## Locating the share of Ge replaced by Hf at which Ge3SnO8 (P2) reaches a target volume per atom

Using CP2K with PBEsol, we locate the share of Ge replaced by Hf at which Ge3SnO8 (P2) reaches a volume per atom of 10.85 Å³ to within 0.09 Å³. The available settings are limited to 0, 33.3, 66.7 and 100 %.

At 0 %, the first calculation yields 10.23 Å³.

Because the first run already sits at the end of the available range and its result is too low, the search continues on the one remaining side with 33.3 %, which yields 10.85 Å³.

This lies within the tolerance of the target, and the search ends here.